### The surface energy across films that contain magnesium and the search for a chosen value

Which of 12 films that contain magnesium reaches a surface energy of 1.03 J/m², within 0.04 J/m²? To answer this, the surface energy is calculated with LDA in CP2K, one candidate after another.

For each of the candidates, the mean nearest-neighbour distance is known from previous calculations, as summarised in the table that follows.

| candidate | crystal structure | film | mean nearest-neighbour distance (Å) |
|---|---|---|---|
| MgSnN2(11-20) | R3m | 6.8 Å | 1.9796 |
| Mg3Zn2O5(010) | Immm | 6.4 Å | 2.0933 |
| YMg(110) | CsCl type | 8.1 Å | 3.1660 |
| Mg2C(111) | antifluorite | 12.5 Å | 2.3355 |
| MgTe(10-10) | NiAs type | 10.9 Å | 2.9289 |
| MgNi(110) | CsCl type | 12.8 Å | 2.5295 |
| MgF2(001) | rutile | 7.7 Å | 1.9141 |
| MgZn2CdO4(010) | Amm2 | 3.9 Å | 1.9334 |
| MgZnSeS(11-20) | P3m1 | 8.1 Å | 2.3465 |
| MgSc(110) | CsCl type | 7.6 Å | 3.0064 |
| MgO(110) | zinc blende | 9.6 Å | 1.9292 |
| MgIn(110) | P4/mmm | 6.9 Å | 3.1310 |

Previous results for films that contain magnesium suggest an opposing trend: where the mean nearest-neighbour distance is larger, the surface energy is mostly lower, and the search draws on this.

1. Starting with MgZnSeS(11-20), the calculation gives a surface energy of 0.47 J/m².
2. With the value too low, the next choice is MgF2(001), which has a smaller mean nearest-neighbour distance of 1.9141 Å and gives 1.37 J/m².
3. The last two results, joined by a straight line, point to a mean nearest-neighbour distance of about 2.0775 Å. The search therefore continues with Mg3Zn2O5(010), whose mean nearest-neighbour distance of 2.0933 Å is the closest among those left, and obtains 1.11 J/m².
4. The result is too high, so a candidate with a larger mean nearest-neighbour distance is needed, and Mg2C(111), at 2.3355 Å, gives 0.94 J/m².

Across the four runs carried out, no crystal met the requirement. The guiding rule and the values already obtained indicate that the desired mean nearest-neighbour distance should lie between 2.0933 Å and 2.3355 Å, and because none of the untried candidates falls inside these bounds, the search was brought to an end. The nearest value was found for Mg3Zn2O5(010), namely 1.11 J/m².